Finding the biaxial strain in the (0001) plane that gives TaMn6Al3As3 (P-6m2) the wanted net spin moment per atom

Our question is this: which biaxial strain in the (0001) plane brings the net spin moment per atom of TaMn6Al3As3 (P-6m2) to 0.856 μB, to within 0.006 μB? To find out, we run calculations with PBEsol in VASP. The available settings are -3.6, -2.4, -1.2 and 0 %, and runs can only be done at these values.

For a start, we try 0 %, which gives 0.879 μB. Here is what we know so far: the first run used the end of the range, and its value is too high. The remaining settings all lie on one side of it. Trying -1.2 % next, we get 0.860 μB. This falls within the tolerance, so the search is finished.